# Lattice parameter a of ScGeSnSbSe5 (P3m1) and the share of Se replaced by S required for a given value

At what share of Se replaced by S does the lattice parameter a of ScGeSnSbSe5 (P3m1) reach 4.070 Å, within 0.008 Å? Calculations with rVV10 in the unnamed plane-wave code are used to answer this. Only the settings 0, 40, 60, 80 and 100 % may be used for the runs.

A first run at 100 % gives 3.915 Å. The search began at the end of the range. That first value was too low. So the remaining settings all lie on one side. Next comes 80 %, which gives 3.945 Å. The previous step moved towards the target without reaching it. Continuing to 60 % yields 3.980 Å. From the last two runs, a linear estimate puts the target at about 9 %. At 0 %, the nearest setting to this, the result is 4.074 Å. That result lies within the tolerance, and the search is complete.

The following table gives every run, in the sequence in which it was performed.

```
share replaced (%),a (Å)
100,3.915
80,3.945
60,3.980
0,4.074
```